For MoSe2 (single layer), the film height depends on the biaxial strain in its plane. This search finds the biaxial strain in its plane that gives a film height of 3.731 Å, within 0.006 Å. The calculations are done with PBE in GPAW 26.7.0. Only the settings -1.5, 0, +1.5 and +3 % are available for runs.

The search starts at +3 %. The result is 3.683 Å.

An extreme setting was used first. Its result is too low. This leaves the settings on one side only. The workflow selects +1.5 % from them and obtains 3.713 Å.

A linear estimate from the last two runs puts the target near +0.6 %. The closest setting that can be used is 0 %. It gives 3.742 Å.

For 0 % and +1.5 %, the two results lie on opposite sides of 3.731 Å. These settings are neighbours, so no setting in between can be tried. Neither result is within the tolerance. The closer one is 3.742 Å, from 0 %. Linear interpolation gives an estimate of about +0.6 %.